## Finding the biaxial strain in the (001) plane that gives In2CO (P4/mmm) a wanted mean nearest-neighbour distance

We determine the biaxial strain in the (001) plane for which the mean nearest-neighbour distance of In2CO (P4/mmm) equals 2.2967 Å within 0.0030 Å, and we do so by running PBE calculations in VASP 6.6.1. For this question, the available settings are -2, -1, 0, +1 and +2 %, and we cannot compute any values in between.

The first run, at 0 %, gives 2.3309 Å. We are above the target but cannot yet tell which way to go, so we run at +2 % as well. This gives 2.2985 Å. Since the value is within the tolerance, the search ends.